Looking through crystals of space group P-1 that contain oxygen for the required minimum direct gap

Among 9 crystals of space group P-1 that contain oxygen, I am looking for one with a minimum direct gap of 7.769 eV, within 0.200 eV. I calculate the minimum direct gap one candidate at a time with HSE06@PBE in GPAW 26.7.0. The crystal structures used here had already been relaxed with r2SCAN before I ran these calculations. The candidates are listed below with their known values of mean atomic mass.

| candidate | mean atomic mass (u) |
|---|---|
| Ga8GeSnO16 | 38.7 |
| Al2SiO5 | 20.3 |
| NaP3H2O9 | 17.5 |
| Li2W2O7 | 44.9 |
| NaAs3H2O9 | 26.3 |
| ZrHfSiGeO8 | 41.5 |
| NaSb3H2O9 | 35.6 |
| Zr7P4O8 | 46.9 |
| BaGe2O5 | 45.3 |

Earlier results for crystals of space group P-1 that contain oxygen indicate that the minimum direct gap tends to be smaller when the mean atomic mass is higher, so I chose candidates with this in mind.

The first candidate is Zr7P4O8, with a minimum direct gap of 1.640 eV.

The value is too low. So the next pick is NaP3H2O9, whose mean atomic mass is lower, at 17.5 u. It gives 7.819 eV.

This crystal meets the target of 7.769 eV, and I stopped the search here.